Target bulk modulus across crystals that contain zirconium

Target: a bulk modulus of 161 GPa, within 8 GPa. Candidates: 12 crystals that contain zirconium. Method: PET-OMAD-S in UPET 0.3.1, one candidate per run.

Earlier calculations provide these formation energies for the candidates:

| candidate | formation energy (eV/atom) |
|---|---|
| ZrPtGe2 (Pmn2_1) | -0.64 |
| ZrSnS4 (I-4) | -0.73 |
| ZrBe12 (I4/mmm) | -0.17 |
| ZrSiCN (P4/mmm) | -0.46 |
| Zr3MoC4 (C2/m) | -0.73 |
| ZrPtSn2Se8 (C2/m) | -0.56 |
| ZrTaVSi6 (P2) | -0.56 |
| ZrHfTiN3 (Imm2) | -1.93 |
| Zr2MoN3 (P-3m1) | -1.41 |
| Zr2PdPtSi4 (Pm) | -0.77 |
| ZrVRe (Imma) | -0.31 |
| Zr2HfMoC4 (Cm) | -0.74 |

In earlier results for crystals that contain zirconium, those with a higher formation energy mostly have a lower bulk modulus. The choice of candidate follows this trend. For ZrHfTiN3, the first candidate, the bulk modulus comes out as 242 GPa. Too high, so the search moves to a higher formation energy and takes Zr2MoN3 (-1.41 eV/atom), which yields 266 GPa. For Zr2MoN3, the result moved away from the target. The formation energy is only a rough guide, and another candidate comes next. A higher formation energy should lower the result, so Zr2PdPtSi4 (-0.77 eV/atom) follows and gives 156 GPa. The search ends here. This crystal meets the target of 161 GPa.